### Finding a crystal with a given mean nearest-neighbour distance among crystals that contain ruthenium

Using PBEsol in the unnamed plane-wave code, I calculate the mean nearest-neighbour distance of 11 crystals that contain ruthenium one at a time until one reaches 2.397 Å within 0.020 Å.

The table below lists the mean atomic mass of each candidate, which is already known.

| candidate | mean atomic mass (u) |
|---|---|
| RhRu3 (Cu3Au type) | 102 |
| PtRu2 (Immm) | 132 |
| NbRuGe (P-6m2) | 89 |
| Ru6MoSi6 (P6/mmm) | 67 |
| TiRu2Si (Heusler) | 70 |
| Ta4CoRu (P4/mmm) | 147 |
| NiPd2RuGe2 (P-4m2) | 86 |
| TiNbAl2Ru4 (R-3m) | 75 |
| MnAlRu2 (Heusler) | 71 |
| TaNbRuO6 (C2/m) | 52 |
| SrCaRu2O6 (P4/mmm) | 43 |

The choice follows what earlier results show for crystals that contain ruthenium, namely that the mean nearest-neighbour distance tends to rise with the mean atomic mass.

1. I start with Ta4CoRu, which gives 2.576 Å.
2. Too high, so I move to a lower mean atomic mass and pick RhRu3 (102 u). The result is 2.665 Å.
3. With RhRu3 the result went the wrong way, which shows that the mean atomic mass is not the only factor. I carry on. Since the value is too high, Ru6MoSi6 follows, with its lower mean atomic mass of 67 u. The result is 2.409 Å.

This crystal meets the target, and I end the search.